**Step by step: choosing the share of Ti replaced by Hf for a wanted density in TiO2 (P4_2/mnm)**

In this example, the question is at which share of Ti replaced by Hf the density of TiO2 (P4_2/mnm) reaches 9.2 g/cm³, within 0.2 g/cm³. To answer it, we run calculations with PBE+U+D3(BJ) in the unnamed code. Keep in mind that runs can only be done at the following settings: 0, 25, 50, 75 and 100 %.

Starting at 50 %, the result is 6.9 g/cm³. The value is too low. To learn which way to move, we need a second point, so we run at 100 % and get 9.2 g/cm³. Since this lies within the tolerance, no further runs are needed.